# How the change in volume per atom of BaSrZrHfO6 (P2/m) depends on pressure

The question is at which pressure the change in volume per atom of BaSrZrHfO6 (P2/m) reaches -2.61 %, within 0.20 %. I answered it with RPBE calculations in SIESTA. The runs are limited to 2, 4, 6 and 8 GPa.

I started at 2 GPa. That gives -1.42 %. Since the first run already used a setting at the end of the range, there was nowhere to go but back. Its value had been too high. I moved to 4 GPa. That run gives -2.73 %. That result meets the target within the tolerance. No further runs are needed. For exactly -2.61 %, interpolation between the runs gives about 3.82 GPa.